This section determines, by LDA calculations in VASP 6.6.1, the strain along [110] under uniaxial stress that brings the transverse strain of LiAg7 (Fm-3m) to 0.553 % with a tolerance of 0.050 %. Runs may be carried out at -1.6, -0.8, +0.8 and +1.6 %, and at no other settings.

A first calculation at +1.6 % returns -0.536 %. The value so far is too low. Since a crystal that is stretched in one direction usually shrinks across it, the next setting lies on the side this indicates, and -0.8 % gives 0.272 %. Fitting a straight line to the last two results puts the target at roughly -1.63 %. The closest setting that can be used is -1.6 %, and it gives 0.549 %. This falls within tolerance, so the search is complete after three runs.